The aim here is to find the strain along [0001] under uniaxial stress at which the minimum direct gap of GaCuPCl (R3m) equals 1.208 eV to within 0.010 eV. The calculations use PBEsol as implemented in GPAW. Calculations are available only at 0, +1.5, +3 and +4.5 %.

The initial run is made at +4.5 % and gives 1.050 eV.

A value that is too low at the extreme setting of the range leaves only one direction open. The search continued with +1.5 % and obtained 1.212 eV.

This lies within the tolerance, and the search ends after two runs.

By interpolation between the runs, the setting for exactly 1.208 eV is about +1.57 %.